### Locating the share of Ti replaced by Nb at which TiSi2 (Fddd) attains a target lattice parameter a

This search seeks the share of Ti replaced by Nb for which TiSi2 (Fddd) has a lattice parameter a of 4.7875 Å, with a tolerance of 0.0010 Å. Each run is an r2SCAN calculation performed in VASP. Within this study, a crystal can be evaluated at 0, 8.33, 12.5 and 25 % only.

At 8.33 %, the initial calculation yields 4.7896 Å. As the result exceeds the target and its dependence on the setting is not yet known, a second point is taken at 25 %, which gives 4.7976 Å. A linear estimate from the two latest runs gives approximately 4.0 %. The nearest available setting is 0 %, where the result is 4.7839 Å. The settings 0 % and 8.33 % are neighbours, and the target of 4.7875 Å lies between their results, but neither result is within the tolerance. The closer of the two is 8.33 %, with 4.7896 Å. A linear interpolation between them reaches the target at about 5.3 %.